BiFeO3 (R3c): finding the pressure that gives the wanted minimum direct gap

The task: find the pressure at which BiFeO3 (R3c) has a minimum direct gap of 0.996 eV, within 0.007 eV. We use PBE in GPAW 26.7.0 for each run. Pick from 0, 1.5, 3, 4.5 and 6 GPa. Those are the only settings we can run.

The first run, at 3 GPa, gives 1.030 eV. Too high. We do not yet know which way the setting should move. A second run at 0 GPa gives 1.095 eV.

Using a straight line through the last two runs, we expect the target near 4.6 GPa. The closest setting is 4.5 GPa, and it gives 0.993 eV. The search ends here, after three runs, since this result meets the target within the tolerance.